Calculations with PBE0, performed with PySCF 2.15.1, are used to establish at which strain along [111] under uniaxial stress the minimum direct gap of AlN (zinc blende) comes to 6.163 eV within 0.010 eV. The structures used here had previously been relaxed with PBEsol. The settings open to calculation are restricted to 0, +0.8, +1.6 and +2.4 %.

The first run, at +1.6 %, gives 6.269 eV. This value is too high. Since a single run does not show in which direction to proceed, a second run is made at +2.4 %. It gives 6.169 eV. Since this falls within the tolerance, the search is complete, two runs having been made.